**Screening of crystals of two elements for a given band gap**

Which of 11 crystals of two elements has a band gap of 4.65 eV, within 0.20 eV? Candidates are run in turn with LDA in GPAW 26.7.0. The crystal structures were relaxed with r2SCAN+D3(BJ) beforehand.

For guidance, the mean atomic mass of each candidate is known and tabulated here.

| candidate | mean atomic mass (u) |
|---|---|
| BiS2 (P6_3/mmc) | 91 |
| HgF (zinc blende) | 110 |
| BeS (wurtzite) | 21 |
| BiF5 (P6_3/mmc) | 51 |
| WTe2 (Pmn2_1) | 146 |
| As2S3 (Pnma) | 49 |
| HgF (I4/mmm) | 110 |
| GeS2 (Ibam) | 46 |
| GaSe (R3m) | 74 |
| SiCl3 (C2/m) | 34 |
| HfTe2 (CdI2 type) | 145 |

Guiding rule, from earlier results for crystals of two elements: the mean atomic mass and the band gap mostly move in opposite directions, so a higher mean atomic mass points to a smaller band gap. The first candidate is HfTe2. Its band gap comes out as 0.00 eV. The value falls short of the target. Next is SiCl3, which has a lower mean atomic mass (34 u). Result: 4.69 eV. The search ends with SiCl3, which gives 4.69 eV. Two runs were needed.